**A target density among crystals that contain oxygen**

The task: find one of 10 crystals that contain oxygen whose density is 3.5 g/cm³, within 0.2 g/cm³. We calculate candidates one by one with revPBE in VASP.

The table gives the known mean atomic mass of each candidate.

| candidate | structure | mean atomic mass (u) |
|---|---|---|
| SiO2 | P6_422 | 20.0 |
| SnO2 | rutile | 50.2 |
| PbO2 | fluorite | 79.7 |
| Al2O3 | R-3 | 20.4 |
| MgO | rock salt | 20.2 |
| LiTaO3 | R3c | 47.2 |
| CdO | wurtzite | 64.2 |
| SiO2 | P4_32_12 | 20.0 |
| Cu3O2 | I4/mmm | 44.5 |
| Al2O3 | R-3c | 20.4 |

For crystals that contain oxygen, earlier results link the two properties: when the mean atomic mass is higher, the density is mostly higher. We choose candidates with this in mind.

1. First we calculate Cu3O2. We get 5.9 g/cm³.
2. This is too high. So we pick a crystal with a lower mean atomic mass: Al2O3 (R-3), with 20.4 u. It gives 3.6 g/cm³.

This crystal fits the target of 3.5 g/cm³. We end the search here.